Among 9 crystals that contain hafnium, a crystal with a formation energy of -1.99 eV/atom, within 0.06 eV/atom, was sought. Candidates were calculated one after another with r2SCAN in GPAW.

Each candidate was listed with its mean atomic mass, which was known beforehand.

| candidate | structure | mean atomic mass (u) |
|---|---|---|
| HfGe2Sn | R3m | 110.61 |
| HfTaN2 | C2 | 96.86 |
| Hf5CN4 | I4/m | 96.05 |
| Zr2HfVN4 | Pmm2 | 58.49 |
| HfTiS4 | P2_1/m | 59.10 |
| Hf4AlGaPt2 | Pmmm | 150.10 |
| Zr4Hf8Al3Ga | Fmm2 | 121.47 |
| Hf2Ti2CN3 | Cm | 63.34 |
| Hf5SN5O | Cm | 84.21 |

Since earlier results for crystals that contain hafnium had mostly paired a higher mean atomic mass with a higher formation energy, this relation was used to pick the next candidate.

1. The first candidate, Hf4AlGaPt2, gave a formation energy of -0.69 eV/atom.
2. A result that high called for a lower mean atomic mass. The next candidate, HfTaN2, with a mean atomic mass of 96.86 u, gave -1.44 eV/atom.
3. This was too high, so a crystal with a lower mean atomic mass came next: Hf5SN5O, with 84.21 u. It gave -2.01 eV/atom.

The result matched the target of -1.99 eV/atom within the tolerance, so this crystal was the one sought.